### Screening crystals of four elements for a chosen maximum zone-centre phonon frequency without LO shift

Which of 10 crystals of four elements has a maximum zone-centre phonon frequency without LO shift of 320 cm⁻¹, within 10 cm⁻¹? To answer this, we calculate the maximum zone-centre phonon frequency without LO shift of one candidate after another with PET-OMat-S in UPET 0.3.1.

Each candidate's mean atomic mass is known already, and the table below lists it.

| candidate | mean atomic mass (u) |
|---|---|
| Al3Ga3As4P2 (Cm) | 54.3 |
| Y3Sc3AlN7 (R3m) | 37.6 |
| Ga3SbAsP (Imm2) | 72.8 |
| TaAlW5Mo (R3m) | 152.9 |
| ZnCu2PbS4 (I-4) | 66.0 |
| TiNbCN (I4_1md) | 41.7 |
| Cu2ZnSnS4 (I-42m) | 54.9 |
| Li2GaInI6 (Fm-3m) | 96.0 |
| ZrCo6Si2Pb4 (P-6m2) | 102.3 |
| Co3Ni5Si3Ge (Pm) | 52.3 |

Earlier results for crystals of four elements show that those with a higher mean atomic mass mostly have a lower maximum zone-centre phonon frequency without LO shift. This guides the choice of the next candidate. The search starts at ZnCu2PbS4, whose calculated maximum zone-centre phonon frequency without LO shift is 283 cm⁻¹. As the result is too low, we proceed to Cu2ZnSnS4, whose mean atomic mass of 54.9 u is lower. The calculation gives 326 cm⁻¹. This crystal is therefore the one sought, and the search ends here.